**Searching crystals of three elements for a given minimum direct gap**

The task is to find, among 15 crystals of three elements, a crystal whose minimum direct gap is 3.71 eV to within 0.20 eV. I run PBEsol calculations in the unnamed code for one candidate after another. Earlier calculations give the formation energy of each candidate, listed in the table below.

```
candidate,structure,formation energy (eV/atom)
B4AsP3,R3m,-0.326
MgZnS2,R3m,-1.110
MgCd5O6,P31m,-1.285
ScAlO3,R-3c,-3.267
ZnSnP2,I-42d,-0.190
LuIn3C3,P6_3/mmc,0.491
Zr3HfO8,R-3m,-3.481
SiGe2C3,P3m1,0.166
Ga4InP5,R3m,-0.347
LuAlO3,R-3c,-3.327
Lu3NbO7,Cmcm,-3.326
SrTiO3,I4/mcm,-3.259
ScPO4,I4_1/amd,-2.997
Li2PbF6,P321,-2.393
GaHO2,Pnma,-1.660
```

Earlier results on crystals of three elements link a higher formation energy to a smaller minimum direct gap in most cases, and I rely on that when picking candidates. I start with MgCd5O6, whose minimum direct gap comes out as 0.17 eV. Too low, so the next candidate should have a lower formation energy. I pick Zr3HfO8, with -3.481 eV/atom, which gives 3.70 eV. With this crystal I have found the one with 3.71 eV, after two runs in all.